Calculations with PBE in VASP 6.6.1 are used to find the share of Ti replaced by Sn that brings the density of BaTiO3 (R3m) to 5.722 g/cm³, within 0.060 g/cm³. Calculations are available only at the following settings: 0, 25, 50, 75 and 100 %.

At 50 %, the first run yields 6.330 g/cm³.

The value is too high. With only one run the direction is unknown, so a second run follows at 0 %, giving 5.719 g/cm³. This is within the tolerance, which ends the search after two runs.